This section reports on a search for the pressure at which Na2O (antifluorite) attains a bulk modulus of 79 GPa, with a tolerance of 2 GPa. All runs use PBEsol in Quantum ESPRESSO 7.5. Runs are possible at 0, 2.5, 5 and 7.5 GPa and at no other settings.

The initial run was made at 0 GPa and produced 49 GPa.

The starting setting was the most extreme one available. Its value fell short of the target. Settings on the far side do not exist, so the search moved the other way. With 5 GPa, the value is 70 GPa.

A straight line through the last two runs reaches the target at about 7.1 GPa. The nearest available setting is 7.5 GPa, which gave 80 GPa.

The search is therefore complete, having required three runs in total.